MgH2 (rutile): setting the lattice parameter a by means of the pressure

To determine the pressure at which MgH2 (rutile) attains a lattice parameter a of 4.280 Å, within 0.020 Å, a series of PBE+D4 calculations was carried out in VASP 6.6.1. Only the settings 0, 4, 8 and 16 GPa can be examined, as the runs are restricted to these values.

The value obtained at 0 GPa, the starting point, is 4.456 Å. Because pressure usually shortens the lattice parameters, a result that is too high points to the side of the range where 8 GPa lies, and the run at that setting gave 4.226 Å.

As the target lies between the results for 0 GPa and 8 GPa, the intermediate setting 4 GPa was calculated, with the result 4.326 Å. No available setting meets the target of 4.280 Å within the tolerance. It falls between the results of the adjacent settings 4 GPa and 8 GPa, of which 4 GPa comes closest with 4.326 Å. Linear interpolation between them places the target at roughly 5.8 GPa.